Which biaxial strain in the (0001) plane gives BN (wurtzite) the volume per atom we want?

I want the volume per atom of BN (wurtzite) to come to 6.14 Å³, within 0.01 Å³, and I search for the biaxial strain in the (0001) plane that achieves this with PBE calculations in VASP 6.6.1. Runs are available at 0, +0.5, +1 and +1.5 % and at no other setting.

My first run, at 0 %, gives 5.97 Å³. With the value too low, I look at what we know: stretching a crystal usually gives it more volume. This points me to +1 %, and that run gives 6.09 Å³. A straight line through the last two runs reaches the target at about +1.42 %. The nearest setting available is +1.5 %, and it gives 6.14 Å³. This meets the target of 6.14 Å³ within the tolerance, and the search stops.